### Setting the strain along [1-100] under uniaxial stress for a given band gap of W3Te4Se2 (P3m1)

Sought is the strain along [1-100] under uniaxial stress at which W3Te4Se2 (P3m1) has a band gap of 0.275 eV (within 0.007 eV). Calculations with LDA in SIESTA 5.4.2 are used for this. The calculations were done on structures that had previously been relaxed with r2SCAN+rVV10. Only the settings -1.6, -0.8, 0, +0.8 and +1.6 % can be used for the runs.

A first run at 0 % gives 0.338 eV. Too high a value is found, but one run does not show the direction. A second run at −1.6 % gives 0.405 eV. The last two runs are joined by a straight line, which meets the target at about +1.50 %. The nearest setting, +1.6 %, gives 0.271 eV. This result is accepted, as it falls within the tolerance of the target. The search required three runs.